We want the biaxial strain in the (010) plane at which CoNi2Pd (Pmm2) has a strain normal to the plane of 1.980 %, within 0.200 %. To find it, runs are made with EAM in LAMMPS. A run may be requested at -2.4, -1.2, +1.2 and +2.4 %, but not at any other setting.

A first calculation at +2.4 % yields −1.870 %. The current value is too low. It is known that a crystal that is stretched in a plane usually gets thinner across it, so the appropriate next step is +1.2 %, for which the value is −0.920 %. The last two points, joined by a straight line, reach the target at about −2.5 %. The closest available setting, −2.4 %, gives 1.861 %. That is close enough to the target to count, and the search ends here.